## A target in-plane Young's modulus sought within single layers

The aim is to identify, among 10 single layers, one whose in-plane Young's modulus equals 92 N/m within 3 N/m. Each candidate is calculated separately in UPET using PET-MAD-S 1.6. The table below shows the mean nearest-neighbour distance of each candidate, as obtained in earlier calculations.

| candidate | mean nearest-neighbour distance (Å) |
|---|---|
| HfS3 | 2.328 |
| Sn4BrN4Cl3 | 2.281 |
| Hf3Se2S4 | 2.572 |
| BAs | 1.941 |
| In2Te3 | 2.931 |
| TiS2 | 2.421 |
| Sc2Te2Se | 2.837 |
| MoSe2 | 2.532 |
| PbBi2Te4 | 3.140 |
| MgO | 1.986 |

Previous results for single layers suggest that the in-plane Young's modulus is mostly lower when the mean nearest-neighbour distance is larger, and the candidates are chosen accordingly.

MgO is taken as the starting candidate, and its in-plane Young's modulus is found to be 115 N/m.

Too high, so HfS3 is tried next, with a larger mean nearest-neighbour distance of 2.328 Å. Its result is 93 N/m.

The result is within the tolerance, and the search ends with this crystal.